The task is to find the share of Al replaced by Ga that brings the lattice parameter c of Al2Co (CdI2 type) to 6.0136 Å. A deviation of up to 0.0040 Å is accepted. We use SevenNet-l3i5 in SevenNet. The calculations can be done at 0, 5.56, 12.5 and 25 % only.

A first run at 25 % gives 5.9520 Å.

The search started from an extreme setting. That run gave a value that was too low. All remaining settings therefore lie on one side. The next choice was 12.5 %, which gave 6.0155 Å.

The value falls within the tolerance. The search took two runs in all.

An interpolation between the runs gives about 12.87 % for exactly 6.0136 Å.